Here there are 11 crystals of space group C2/c, and the goal is the one whose band gap comes to 0.91 eV, within 0.10 eV. Each candidate is calculated separately with PBE, using SIESTA 5.4.2.

Here is the volume per atom for each candidate, taken from earlier calculations:

```
candidate  volume per atom (Å³)
TiO2                     16.425
SbPO5                    13.023
Zr3HfS8                  20.992
Cr2F5                    13.107
Y2ZrO5                   14.510
CaNiCl5                  22.226
BaS2                     30.289
MgZn2                    16.423
GeO2                     15.931
Na3Bi2                   31.416
CaCoCl5                  22.569
```

For crystals of space group C2/c, earlier results show that the volume per atom and the band gap mostly move in opposite directions, with a larger volume per atom going along with a smaller band gap, and that guides the search.

The first candidate is CaCoCl5, with a band gap of 0.00 eV.

We're below the target, so we pick Zr3HfS8, whose volume per atom of 20.992 Å³ is smaller. That gives 0.92 eV.

This is the one we wanted, and the search ends after two runs.